At which biaxial strain in the (0001) plane does the volume per atom of SiC (R3m) come to 10.15 Å³, within 0.04 Å³? This is answered with PBEsol in VASP. The available runs are limited to -2, -1, 0, +1 and +2 %.

The first run, at 0 %, gives 10.35 Å³.

The result so far is too high. Since stretching a crystal usually gives it more volume, the next setting is -1 %. It gives 10.17 Å³.

That is within the tolerance, so no further run is needed.